The search looks among 14 crystals of space group I4/mmm for one with a maximum zone-centre phonon frequency without LO shift of 1904 cm⁻¹, to within 70 cm⁻¹. Candidates are calculated one after the other with PBE in Quantum ESPRESSO 7.5.

The candidates and their known mean atomic mass are as follows:

```
candidate,mean atomic mass (u)
MgC2,16.1
YSc2InN4,43.7
Ca4P2O,34.0
Ca4As2O,46.6
AgAuSn,141.2
Ca4Bi2O,84.9
Li2PdH4,17.8
La2TeO2,87.5
FeNi2,57.7
Hf2Au,184.7
Sc4AlN5,27.7
SrSi2,47.9
Ca4Sb2O,60.0
MnAu2,149.6
```

Earlier results for crystals of space group I4/mmm show that those with a higher mean atomic mass mostly have a lower maximum zone-centre phonon frequency without LO shift. This guides the choice of the next candidate.

The first candidate is Ca4Sb2O, with a maximum zone-centre phonon frequency without LO shift of 319 cm⁻¹.

That is too low, so a crystal with a lower mean atomic mass comes next: MgC2, whose mean atomic mass is 16.1 u. It gives 1906 cm⁻¹.

Since the value is within the tolerance, this crystal is the answer, and no further crystals need to be checked.